We seek the biaxial strain in the (010) plane that brings the volume per atom of Si2N2O (Cmc2_1) to 11.91 Å³, within 0.04 Å³, using PET-OMat-S calculations in UPET 0.3.1. The admissible settings are -4.5, -3, -1.5 and 0 %, and no others.

The first run is at 0 % and gives 12.16 Å³.

It is known that stretching a crystal usually gives it more volume. With the value too high, the search moves to -1.5 %, which gives 11.88 Å³.

The result lies within the tolerance around the target 11.91 Å³. The search stops after two runs.